Runs with PBEsol in the unnamed plane-wave code are used to determine the strain along [1-100] under uniaxial stress at which HfWSiC (R3m) has a density of 11.90 g/cm³, within 0.01 g/cm³. Runs can be carried out at -2, -1, 0, +1 and +2 %, and nowhere in between.

The initial calculation, at 0 %, returns 11.94 g/cm³. At this stage the result is too high. It is known that stretching a crystal usually lowers its density, so the search moved to +1 %, which gave 11.90 g/cm³. This lies within the tolerance, so the search ends here.